Which of 12 crystals that contain copper has a longitudinal speed of sound of 4.744 km/s, within 0.080 km/s? Each candidate is calculated in turn. The calculations use r2SCAN in the unnamed plane-wave code. The table below shows the volume per atom for each candidate. These values come from earlier calculations.

```
candidate              volume per atom (Å³)
Ni3Cu3Sn2 (P-6m2)                    13.195
CuAgPt (half-Heusler)                16.550
Cu2O (Pn-3m)                         12.755
TaCuW2 (P4mm)                        15.367
ScIn2Cu3O6 (C2/m)                    13.392
Li3Cu (Cu3Au type)                   15.122
TiAlCuW (F-43m)                      14.644
Al6Cu3PtRu2 (P4/mmm)                 13.325
Cu3Ag (Cu3Au type)                   12.938
CdCu2PbTeS3 (Cm)                     24.133
AlCuRu2 (Pmm2)                       13.255
BaCuGe3 (Fmm2)                       21.195
```

Earlier results for crystals that contain copper show a trend. Those with a larger volume per atom mostly have a lower longitudinal speed of sound. This guides the choice. The rule applies only to crystals that contain copper. The first candidate is Cu3Ag. Its longitudinal speed of sound comes out at 4.659 km/s. The result is too low. Next comes Cu2O, with a smaller volume per atom of 12.755 Å³. Its value is 4.698 km/s. This is the crystal sought. The search is complete.